This search looked for the thickness of a film with (110) faces that brought the mean nearest-neighbour distance of AlP (zinc blende) to 2.344 Å, with a tolerance of 0.002 Å, using MACE-MPA-0 in MACE. Only the settings 3.9, 7.7, 11.6 and 15.5 Å were available for the runs.

At 3.9 Å, the first run gave 2.311 Å. A value that was too low came from the first run, which had used the setting at the end of the range. The search therefore continued with 11.6 Å on the only side left, and this run gave 2.345 Å. This was within the tolerance of the target, and the search ended after two runs.